Among 10 crystals of space group P3m1 that contain phosphorus, one with a minimum direct gap of 0.67 eV to within 0.02 eV is sought. Each candidate in turn is calculated with PBE in SIESTA. The table below lists the formation energy of each candidate, taken from calculations made earlier.

| candidate | formation energy (eV/atom) |
|---|---|
| AlIn2AsP2 | -0.3318 |
| Al3Ga3As5P | -0.4446 |
| Li3LaSbP | -0.9361 |
| Al3Ga2BP6 | -0.3752 |
| Sr2PH | -0.9258 |
| Al4Ga2As5P | -0.4652 |
| Ga4AsP3 | -0.3860 |
| AlB3P2N2 | -0.5525 |
| B2PN | -0.3639 |
| Al3B3PN5 | -0.9792 |

For crystals of space group P3m1 that contain phosphorus, previous results indicate that the minimum direct gap is mostly smaller where the formation energy is higher. The search uses this to select candidates.

First, Al3Ga3As5P is calculated. Its minimum direct gap comes out as 0.96 eV.

To bring the value down, a crystal with a higher formation energy is needed. AlIn2AsP2, with -0.3318 eV/atom, gives 0.51 eV.

The last two results, joined by a straight line, point to a formation energy of about -0.3719 eV/atom. The next candidate is Al3Ga2BP6, whose formation energy of -0.3752 eV/atom comes closest, and it gives 0.64 eV.

A linear estimate from the last two results places the target near a formation energy of -0.3852 eV/atom. The closest remaining candidate is Ga4AsP3, at -0.3860 eV/atom, which yields 0.92 eV.

Taken together, the results and the rule that guided the search place the wanted crystal at a formation energy between -0.3860 eV/atom and -0.3752 eV/atom. None of the candidates not yet computed falls in this interval, so the search ends without a match. The closest result is that of Al3Ga2BP6, at 0.64 eV.